Tuning the in-plane stress of MgZn3O4 (P3m1) through the biaxial strain in the (0001) plane

At which biaxial strain in the (0001) plane does the in-plane stress of MgZn3O4 (P3m1) come to -1.8 GPa, within 0.3 GPa? Calculations with rigid-ion Morse in LAMMPS answer this. No values are stored for settings other than -2, -1, +1 and +2 %.

The search opens with a run at -2 %, which gives -3.9 GPa.

The value so far is too low. Since more stretching needs more tensile stress, the next run uses -1 %, which gives -1.8 GPa. This is within the tolerance, so the search ends here.